# A target elastic constant C13 among crystals of space group R3m

The target is an elastic constant C13 of 46.1 GPa, with a tolerance of 4.0 GPa, among 15 crystals of space group R3m. Each candidate is calculated in turn with PBE in the unnamed plane-wave code.

Each candidate's volume per atom comes from earlier calculations and is shown in the following table.

```
candidate,volume per atom (Å³)
RbLuSO,21.1
Zn3Be2Te3Se2,24.5
Al2TeC,19.6
TaAu3Se3S,28.4
Si4PbC5,12.0
Al2Ga2AsN3,13.5
ZnAlTlO4,12.2
Al4SbAsP2,23.6
V2MnCoAs2,14.1
GaBP2,16.1
Ge4TeSe3,25.1
BaSrCa2N2Cl2,22.3
Zr4SeS7,24.4
Al2CS,15.7
Zn3Cd2Te3Se2,29.6
```

For crystals of space group R3m, earlier results suggest that the elastic constant C13 is mostly lower where the volume per atom is larger. Candidates are chosen with this in mind.

A first calculation for Zn3Be2Te3Se2 yields an elastic constant C13 of 28.4 GPa.

Since the value is below the target, a candidate with a smaller volume per atom is chosen: RbLuSO, at 21.1 Å³. Its result is 23.1 GPa.

The result for RbLuSO moved away from the target, against the rule of thumb, so volume per atom is not all that counts. The search goes on. Since the value is below the target, a candidate with a smaller volume per atom is chosen: GaBP2, at 16.1 Å³. Its result is 44.4 GPa.

With this result, the search has found its crystal.